Among 17 crystals of two elements, a crystal with a minimum direct gap of 6.083 eV (tolerance 0.200 eV) is sought. Candidates are calculated one after the other with GLLB-SC using GPAW 26.7.0. Prior to these calculations, all structures were relaxed using PBE.

Each candidate is listed with its mean atomic mass, which is known beforehand.

```json
[
  {"candidate": "AgBr", "structure": "rock salt", "mean atomic mass (u)": 94},
  {"candidate": "SiSn", "structure": "zinc blende", "mean atomic mass (u)": 73},
  {"candidate": "B6As", "structure": "R-3m", "mean atomic mass (u)": 20},
  {"candidate": "ZnSe2", "structure": "Pa-3", "mean atomic mass (u)": 74},
  {"candidate": "SnS2", "structure": "P6_222", "mean atomic mass (u)": 61},
  {"candidate": "SrH2", "structure": "fluorite", "mean atomic mass (u)": 30},
  {"candidate": "Si11Sn", "structure": "Pmm2", "mean atomic mass (u)": 36},
  {"candidate": "TiO2", "structure": "R32", "mean atomic mass (u)": 27},
  {"candidate": "LiCl", "structure": "NiAs type", "mean atomic mass (u)": 21},
  {"candidate": "SnSe2", "structure": "P6_222", "mean atomic mass (u)": 92},
  {"candidate": "Si3Ge", "structure": "P3m1", "mean atomic mass (u)": 39},
  {"candidate": "LiC", "structure": "Immm", "mean atomic mass (u)": 9},
  {"candidate": "Li3Sb", "structure": "Fm-3m", "mean atomic mass (u)": 36},
  {"candidate": "Ag2O3", "structure": "Fdd2", "mean atomic mass (u)": 53},
  {"candidate": "TiO2", "structure": "Pbcn", "mean atomic mass (u)": 27},
  {"candidate": "Si7Ge9", "structure": "P3m1", "mean atomic mass (u)": 53},
  {"candidate": "ZnCl2", "structure": "I-42d", "mean atomic mass (u)": 45}
]
```

The choice is guided by earlier results for crystals of two elements, in which the minimum direct gap is mostly smaller where the mean atomic mass is higher.

The first crystal calculated is SrH2, with a minimum direct gap of 5.032 eV. The value falls short of the target. Next, LiCl is chosen for its lower mean atomic mass (21 u), and 10.284 eV is obtained. The value exceeds the target. Next, TiO2 (R32) is chosen for its higher mean atomic mass (27 u), and 6.160 eV is obtained. The crystal looked for is thus identified, its result matching the target of 6.083 eV.